For SnTe (rock salt), the volume per atom is to be brought to 32.93 Å³, within 0.06 Å³, by choice of biaxial strain in the plane normal to [111]. Each run is a calculation with PBE in the unnamed plane-wave code. Admissible settings: -2.5, -2.08, -1.67, -1.25, -0.83, -0.42, 0, +0.42, +0.83, +1.25, +1.67, +2.08 and +2.5 %. No intermediate values can be computed.

First run: -1.67 %, result 32.34 Å³. With the value too low, the next setting is chosen on the side indicated by physics: stretching a crystal usually gives it more volume. This gives +0.42 %, with the result 33.06 Å³. The linear estimate from the last two runs is about +0.04 %. The next run is at the nearest setting, 0 %, and gives 32.91 Å³. The tolerance is met, so no further run is needed.